At which share of Hf replaced by Zr does the density of Hf3CN2 (P2_1/m) reach 7.1 g/cm³, within 0.3 g/cm³? PET-OMat-S calculations in UPET 0.3.1 answer this. Calculations are available only at 0, 33.3, 50, 83.3 and 100 %.

A first calculation at 50 % yields 10.1 g/cm³. This is too high, and one run does not show which way to go, so a second run is made at 83.3 %. It gives 8.0 g/cm³. A linear estimate through the last two points gives about 98 %, so the next run is at 100 %. It yields 7.0 g/cm³. With this run the target of 7.1 g/cm³ is reached within the tolerance, after three runs in all.